## Adjustment of strain along [11-20] under uniaxial stress to set the volume per atom of TaWTeSe3 (P3m1)

Target: a volume per atom of 21.414 Å³ for TaWTeSe3 (P3m1), to within 0.010 Å³. Variable: strain along [11-20] under uniaxial stress. Calculations: PBE+D3(BJ), GPAW. Calculations are available only at -2.4, -1.6, -0.8 and 0 %.

The first run, at 0 %, gives 21.591 Å³. It is known that stretching a crystal usually gives it more volume. As the value so far is too high, the search continued with −0.8 %. The result was 21.492 Å³. A straight line through the last two results puts the target near −1.43 %. At −1.6 %, the nearest setting available, the value is 21.410 Å³. This meets the target within the tolerance. No further runs were made.